Question: which of 11 crystals of space group Ibam has a density of 7.685 g/cm³, within 0.200 g/cm³? Density was calculated one candidate at a time with PBEsol in GPAW. Known beforehand for each candidate is its mean atomic mass:

| candidate | mean atomic mass (u) |
|---|---|
| Li3AuS2 | 46.99 |
| Na3CuO2 | 27.42 |
| Na2CdSe2 | 63.27 |
| ZnSiO3 | 28.29 |
| Cs2SiAs2 | 88.75 |
| WSiGe | 94.85 |
| Rb2MnTe2 | 96.21 |
| Na2ZnSe2 | 53.86 |
| Ba2HgBi2 | 178.64 |
| Cs2SiP2 | 71.17 |
| Sr2HgBi2 | 158.76 |

In crystals of space group Ibam, the mean atomic mass and density have mostly moved together in earlier results: a higher mean atomic mass, a higher density. That is used to pick the next candidate.

Starting with Na2CdSe2, the density comes out as 4.084 g/cm³. The result is too low. Sr2HgBi2, whose mean atomic mass is 158.76 u and so higher, gives 7.580 g/cm³. That is close enough to 7.685 g/cm³ to be within the tolerance, so this crystal is the one sought.